Using r2SCAN in the unnamed plane-wave code, I look for the share of Ge replaced by Pb at which the distance to the site's neighbours of GeO2 (rutile) equals 2.0858 Å, within 0.0006 Å. You can choose among 0, 6.25, 12.5 and 25 %, since these are the settings at which runs can be done.

Starting at 12.5 %, I obtain 2.0876 Å. This is too high, and one run does not tell me which way to go. So I make a second run at 25 %, which gives 2.1004 Å. The result moved the wrong way, so I turn around and run at 6.25 %. I get 2.0860 Å. The result lies within the tolerance, so I am done after three runs.